Which of 10 crystals of space group I4/mmm has a maximum zone-centre phonon frequency without LO shift of 224.74 cm⁻¹, within 20.00 cm⁻¹? Candidates are calculated one at a time with SevenNet-l3i5 in SevenNet. Known bulk moduli of the candidates, taken from earlier calculations:

\begin{tabular}{lr}
\hline
candidate & bulk modulus (GPa) \\
\hline
AgRe4 & 278 \\
AlIr7 & 342 \\
Zr2HfCN2 & 250 \\
Cs2RbI3 & 8 \\
NbPt8 & 236 \\
NaLi4F5 & 55 \\
Cs2RbBr3 & 10 \\
Cs2RbCl3 & 9 \\
Zr2HfN3 & 247 \\
BaTiSb2 & 40 \\
\hline
\end{tabular}

Within crystals of space group I4/mmm, earlier results mostly pair a higher bulk modulus with a higher maximum zone-centre phonon frequency without LO shift. The selection follows this. A first calculation on Cs2RbI3 returns 61.26 cm⁻¹. With the value too low, NaLi4F5 comes next for its higher bulk modulus of 55 GPa, and it gives 522.14 cm⁻¹. With the value too high, Cs2RbCl3 comes next for its lower bulk modulus of 9 GPa, and it gives 125.18 cm⁻¹. The linear estimate from the last two results is a bulk modulus of about 21 GPa. Of the crystals left, Cs2RbBr3, at 10 GPa, is nearest, and it gives 76.70 cm⁻¹. So the rule of thumb fails for Cs2RbBr3, whose result moved away from the target. Other factors besides bulk modulus are at work, and the search continues. With the value too low, BaTiSb2 comes next for its higher bulk modulus of 40 GPa, and it gives 234.27 cm⁻¹. Close enough to 224.74 cm⁻¹. This crystal is the one, found after five runs.